The question was at which biaxial strain in the plane normal to [111] the volume per atom of CsSnI3 (cubic perovskite) reached 43.11 Å³, within 0.04 Å³. It was answered with LDA calculations in the unnamed code. Runs were available for -2.5, -2, -1.5, -1, -0.5 and 0 %, and only for these.

The run at 0 % came first and yielded 43.86 Å³. -1.5 % was run next and gave 43.42 Å³. It lay on the side indicated by physics, since stretching a crystal usually gives it more volume and the value so far had been too high. The straight line through the last two points crossed the target at about -2.56 %. At -2.5 %, the nearest setting, the result was 43.13 Å³. The search ended here, since the result was within the tolerance.